### Screening of films that contain mercury for a given minimum direct gap

Which of 13 films that contain mercury has a minimum direct gap of 2.20 eV, within 0.05 eV? Minimum direct gap is calculated for one candidate at a time with PBE in VASP 6.6.1.

Values of the mean nearest-neighbour distance, known from earlier calculations, are:

```
candidate          crystal structure                   film  mean nearest-neighbour distance (Å)
Cd4HgS5(100)                   I-4m2                  4.2 Å                               2.4852
Cd3HgSe2S2(010)                   Cm                  6.5 Å                               2.5545
ZnHgS2(11-20)                   P3m1                  4.0 Å                               2.3257
CdHg4Te5(100)                  I-4m2                  9.4 Å                               2.8140
MgHgS2(11-20)                    R3m                  8.3 Å                               2.4418
ZnCd3HgTe5(11-20)                R3m                  6.9 Å                               2.7678
CdHgSeS(11-20)                  P3m1                  4.3 Å                               2.5143
ZnCdHg2S4(010)                    Cm                  4.1 Å                               2.3884
HgCdTe2(11-20)                   R3m                  4.7 Å                               2.7885
Hg3TeS2(110)                       –  7 Å, S at the surface                               2.6559
HgSe(110)                zinc blende                  6.7 Å                               2.6567
Cd3Hg2Te4Se(100)               I-4m2                  7.0 Å                               2.7757
Cd2HgSeS2(11-20)                P3m1                  8.5 Å                               2.5346
```

Trend used for selection, valid for films that contain mercury: a larger mean nearest-neighbour distance usually goes with a smaller minimum direct gap, according to earlier results. Candidate 1: CdHg4Te5(100), result 0.67 eV. The result falls short of the target. The next choice, ZnCdHg2S4(010), has a smaller mean nearest-neighbour distance of 2.3884 Å and gives 1.70 eV. Below target. A candidate with a smaller mean nearest-neighbour distance is taken: ZnHgS2(11-20), mean nearest-neighbour distance = 2.3257 Å, giving 2.17 eV. The result matches 2.20 eV, so this crystal is the one sought. The search ends after three runs.